The aim was to find the biaxial strain in the (0001) plane at which MoSeS (R3m) attained a volume per atom of 17.9 Å³ within 0.1 Å³. Calculations were performed with MACE-MPA-0+D3(BJ) in MACE. Only the settings -3, -2, -1 and 0 % were available for the calculations.

The starting point was 0 %, with a result of 18.7 Å³.

Because stretching a crystal usually gives it more volume and the last result was too high, the search proceeded to -1 %. This run gave 18.4 Å³.

A linear estimate based on the last two runs gave about -2.7 %, and the next calculation was made at the nearest setting, -3 %. It gave 17.9 Å³.

This met the target of 17.9 Å³ within the tolerance, completing the search after three runs.